Calculations with r2SCAN in the unnamed code serve to find the share of N replaced by C that brings the lattice parameter c of NbMoN2 (Pmm2) to 5.043 Å, to within 0.001 Å. Calculations are available only at 0, 6.25, 12.5 and 25 %, so the answer must be chosen from these settings.

At 0 %, the starting point, the result is 5.037 Å. A value below the target at the extreme first setting leaves only the settings on one side. Of these, 6.25 % comes next and yields 5.043 Å. The target of 5.043 Å is thereby reached within the tolerance, after two runs in total.